Here the target is a volume per atom of 14.75 Å³ for GaCu4Ag2Sn (Amm2), within 0.01 Å³, and the quantity we vary is the biaxial strain in the (010) plane. Calculations are done with r2SCAN in the unnamed plane-wave code. Keep in mind that calculations are available only at -2, -1, 0, +1 and +2 %, so the answer has to be one of these settings.

Starting at 0 %, we find 14.78 Å³.

So far the result is too high. Recall that stretching a crystal usually gives it more volume. Following that, we try -1 % next and obtain 14.75 Å³.

That is within the tolerance, which ends the search after two runs.